**Selecting from crystals of space group P-43m by their bulk moduli**

The target is a bulk modulus of 39 GPa, with a tolerance of 4 GPa, and the candidates are 17 crystals of space group P-43m. Their bulk modulus is calculated one by one with PET-MAD-S 1.6 in UPET. For each candidate, the mean nearest-neighbour distance is already known from earlier calculations. These values are listed below.

```
candidate,mean nearest-neighbour distance (Å)
MgZn3Se4,2.4737
In4AsP3,2.5715
Ta3SiGe4,2.4599
GeSn4C3,2.2792
Zn3CdS4,2.3690
Ga4Sb3P,2.5128
In4AsN3,2.2554
Ga4As3N,2.2033
Rb4SnS4,2.8317
Al4PN3,1.9918
Zn4Te3Se,2.5520
Sr4H7F,2.5179
Y4P2S3,2.6744
Li3NbS4,2.3757
Li4Zn4SbP3,2.5174
SiGe4Sn3,2.5225
Mg3CdTe4,2.8018
```

Earlier results suggest a useful rule for crystals of space group P-43m: where the mean nearest-neighbour distance is larger, the bulk modulus is mostly lower. The search followed this rule in choosing candidates. The first calculation is made for Y4P2S3 and gives 54 GPa. The value exceeds the target, and the search therefore moves to a larger mean nearest-neighbour distance. For Mg3CdTe4, with a mean nearest-neighbour distance of 2.8018 Å, the result is 36 GPa. This crystal is therefore the one that was sought, found after two runs.